This memo describes a search for the strain along [1-100] under uniaxial stress at which InAs (wurtzite) has a mean nearest-neighbour distance of 2.6847 Å, with a tolerance of 0.0010 Å. The calculations use PBE in VASP. Only the following settings can be evaluated: -2, -1, 0, +1 and +2 %.

At 0 %, the initial run gives 2.6780 Å. At this stage the result is too low. It is known that stretching a crystal usually moves its atoms apart. The search therefore moves to +1 %, where the value is 2.6809 Å. From a straight line through the previous two points, the target should be reached at roughly +2.3 %. The next run, at +2 %, gives 2.6840 Å. The result is close enough to the target, and the search stops after three runs.